Which of 12 crystals that contain platinum has a volume per atom of 14.44 Å³, within 0.30 Å³? The volume per atom is calculated with MACE-MPA-0 in MACE, one candidate at a time. Candidates with their known mean atomic mass:

\begin{tabular}{lrr}
\hline
candidate & structure & mean atomic mass (u) \\
\hline
Pt2B & P4/mmm & 133.7 \\
CoPt2RuSi4 & Pm & 82.8 \\
Al6PtRu5 & C2/m & 71.9 \\
La2PtSiO6 & R-3 & 59.7 \\
Fe2PdPt & C2/m & 103.3 \\
AlFePtRh & Pmmm & 95.2 \\
NiCu2Pt & C2/m & 95.2 \\
In3Pt3BC & Amm2 & 119.1 \\
CoPd4PtSi3 & Pm & 84.9 \\
BaSrPt10 & P6/mmm & 181.3 \\
LiMgPt4 & P-6 & 135.3 \\
CoPt2 & I4/mmm & 149.7 \\
\hline
\end{tabular}

Guide: for crystals that contain platinum, earlier results show a larger volume per atom mostly where the mean atomic mass is higher.

La2PtSiO6 comes first and yields 12.65 Å³. Too low. Next is CoPt2RuSi4, whose mean atomic mass is higher (82.8 u). Result: 14.12 Å³. A straight line through the last two results puts the target at a mean atomic mass of about 87.8 u. Nearest among those left is CoPd4PtSi3 (84.9 u), which gives 14.07 Å³. Against the rule of thumb, CoPd4PtSi3 lands further from the target. Mean atomic mass alone does not decide, and the search goes on. Since the result was too low, the next candidate needed a higher mean atomic mass. I chose AlFePtRh, with 95.2 u, and got 14.05 Å³. The rule of thumb fails for AlFePtRh: its result is further from the target. Mean atomic mass does not settle it, so the search continues. To raise the result, we choose a higher mean atomic mass. The candidate Fe2PdPt (103.3 u) gives 14.16 Å³. This matches 14.44 Å³ within the tolerance, so this crystal is the one looked for.